Mean nearest-neighbour distance as a selection criterion within crystals of four elements

This section describes a search among 15 crystals of four elements for a mean nearest-neighbour distance of 2.72 Å, within a tolerance of 0.03 Å. Each candidate was calculated in turn with PBEsol as implemented in Quantum ESPRESSO 7.5.

For all candidates, the mean atomic mass is already known. The values are given in the following table.

```
candidate           mean atomic mass (u)
GaInSbP (Pm)                        84.3
YScAl4N6 (Pm)                       27.2
In3AsPN (P3m1)                      77.4
ZrTi2NbN4 (P4mm)                    42.0
K2NbBiO6 (Fm-3m)                    47.6
Ba2MnHgO4 (P4/mmm)                  74.3
Zn3CdHg2O6 (Cm)                     67.1
ZrHfSiGe (Pmm2)                     92.6
Nb2RuWO8 (Pmmm)                     49.9
Sr2InTlHg4 (R-3m)                  162.1
TiNbW2O8 (Pmmm)                     53.0
Sc4GaInN6 (Pm)                      37.4
ZrHfGe2O8 (C222)                    45.2
HfTi2NiSi4 (Pm)                     55.7
La2ScAlS6 (P4/mmm)                  54.2
```

Among crystals of four elements, a higher mean atomic mass mostly goes with a larger mean nearest-neighbour distance, according to earlier results. This guides which candidate to try next.

The search begins with Zn3CdHg2O6. Its mean nearest-neighbour distance is 2.03 Å.

Since the result is too low, we moved to a higher mean atomic mass and calculated ZrHfSiGe (92.6 u), obtaining 2.72 Å.

That matches the target of 2.72 Å, so this is the crystal sought, found after two runs.